Calculations with LDA in Quantum ESPRESSO are used to find at which biaxial strain in the (001) plane the strain normal to the plane of RbW2O6 (Fd-3m) comes to 1.135 %, within 0.100 %. Runs could be performed at -1.6, -0.8, +0.8 and +1.6 % and at no other settings.

A first calculation at −0.8 % gives 0.584 %.

Here the value was too low, and a crystal that is stretched in a plane usually gets thinner across it. The next setting chosen on that basis was −1.6 %, giving 1.159 %.

That result is within the tolerance, and no further runs were needed.